We searched 11 crystals that contain bismuth for a minimum direct gap of 2.797 eV (tolerance 0.080 eV), calculating one candidate after another with G0W0@PBE in VASP. All structures were relaxed with PBEsol before these calculations.

The mean atomic mass is already known for each candidate:

| candidate | structure | mean atomic mass (u) |
|---|---|---|
| HfCoBi | half-Heusler | 149 |
| Li2NbBiO6 | R3 | 41 |
| AlBiO3 | cubic perovskite | 57 |
| KMgBi | P4/nmm | 91 |
| NaLiBi2O6 | R32 | 54 |
| BaLiBi | P6_3/mmc | 118 |
| KSrHfBiO6 | F-43m | 61 |
| BiSbO4 | Cmmm | 66 |
| ScBiO3 | P6_3/mmc | 60 |
| ScBiTeO2 | I4mm | 83 |
| Y2Ni2BiSb | R3m | 104 |

Going by earlier results for crystals that contain bismuth, candidates with a higher mean atomic mass should mostly have a smaller minimum direct gap, so the choice is made on that basis. For Y2Ni2BiSb, the first candidate, the minimum direct gap is 1.146 eV. Too low. A lower mean atomic mass should help, so Li2NbBiO6 (41 u) comes next, giving 2.840 eV. This meets the target of 2.797 eV, so it is the crystal in question.